Which of 12 crystals that contain antimony has a volume per atom of 30.25 Å³, within 0.60 Å³? We calculate the volume per atom with rev-vdW-DF2 in VASP, one candidate at a time.

The mean atomic mass of each candidate, known beforehand, appears below.

| candidate | mean atomic mass (u) |
|---|---|
| Ga2SbI (P-6m2) | 97 |
| GaBiSb2Te6 (R3m) | 129 |
| CoSb2Te4 (R-3m) | 116 |
| Sb4Te3Se3 (Cm) | 111 |
| Sb6Te7Se2 (C2/m) | 119 |
| Sb2AsTeSe (C2/m) | 105 |
| ZrWSb2Cl2 (P-6m2) | 98 |
| Sb3S3O2 (I4/mmm) | 62 |
| AlSb2PTe5 (P-3m1) | 104 |
| Al2B2SbN3 (Pmm2) | 30 |
| Ge2BiSbO5 (P3m1) | 62 |
| CdSnBiSb (Pmm2) | 140 |

The choice follows a trend seen in earlier results for crystals that contain antimony. Those with a higher mean atomic mass mostly have a larger volume per atom.

1. We start with Al2B2SbN3. Its volume per atom comes out as 13.19 Å³.
2. The result falls short of the target. We move to a higher mean atomic mass and pick Sb4Te3Se3 (111 u), which gives 29.95 Å³.

The value falls within the tolerance, which makes this the crystal the search looks for.